# Searching crystals of space group Imm2 for a given band gap

We look among 11 crystals of space group Imm2 for one whose band gap equals 1.142 eV to within 0.050 eV. Each candidate in turn receives a PBEsol+D3(BJ) calculation in GPAW. A relaxation with r2SCAN precedes these calculations and fixes the crystal structures.

We know the mean atomic mass of all candidates in advance, as the table below shows.

```
candidate    mean atomic mass (u)
GePb5C4                     115.7
Al4GaSb5                     78.6
Cs2Al2As2O7                  44.7
Al2SeS2                      39.4
AlGa2In2P5                   55.1
GaIn4Sb5                    113.8
In5SbAs4                     99.6
In3As2N                      84.7
AlIn2P3                      58.3
Ga3As2N                      62.2
Al5SbAs4                     55.6
```

The choice of the next candidate follows a trend seen in earlier results for crystals of space group Imm2: a higher mean atomic mass mostly comes with a smaller band gap.

We begin with In5SbAs4, which gives 0.000 eV. We are below the target and move to Al4GaSb5, whose mean atomic mass of 78.6 u is lower. This gives 0.912 eV. Too low a value calls for a lower mean atomic mass. With 62.2 u, Ga3As2N fits, and its calculation yields 0.000 eV. Here Ga3As2N departs from the expected trend and moves away from the target, so more than the mean atomic mass matters. The search continues. Since the result falls short of the target, the next candidate has a lower mean atomic mass. We take Al2SeS2 (39.4 u) and find 1.129 eV. The crystal therefore satisfies the condition, and the search stops here.